We look for a crystal among 9 crystals that contain phosphorus with a longitudinal speed of sound of 4.634 km/s. A result within 0.100 km/s counts. Each candidate is calculated on its own with MACE-MPA-0 in MACE.

We already have the mean nearest-neighbour distance for each candidate from earlier calculations. Here they are.

| candidate | structure | mean nearest-neighbour distance (Å) |
|---|---|---|
| GaTlP2 | R3m | 2.44 |
| Ca8Bi3PO2 | Amm2 | 2.67 |
| Al4AsP3 | P-43m | 2.39 |
| CdGeP2 | I-42d | 2.42 |
| GaTlAsP | Pmm2 | 2.49 |
| AlGaInP3 | P3m1 | 2.41 |
| In3SbAsP | Cm | 2.64 |
| Al3P2N | C222 | 2.10 |
| Al2In2SbAs2P | Pmm2 | 2.52 |

Among crystals that contain phosphorus, a larger mean nearest-neighbour distance mostly goes with a lower longitudinal speed of sound. This is known from earlier results. It guided my choice.

For Al3P2N, the first candidate, we get 7.921 km/s. Since the result is too high, we look for a larger mean nearest-neighbour distance. GaTlP2 has 2.44 Å. Its result is 4.120 km/s. A linear estimate from the last two results gives a mean nearest-neighbour distance of about 2.39 Å. Al4AsP3 is the closest of the remaining candidates, with 2.39 Å. It gives 7.524 km/s. A straight line through the last two results puts the target at a mean nearest-neighbour distance of about 2.43 Å. Of the crystals left, CdGeP2 comes closest, at 2.42 Å. It gives 4.696 km/s. It meets the target within the tolerance. The search needed four runs to find this crystal.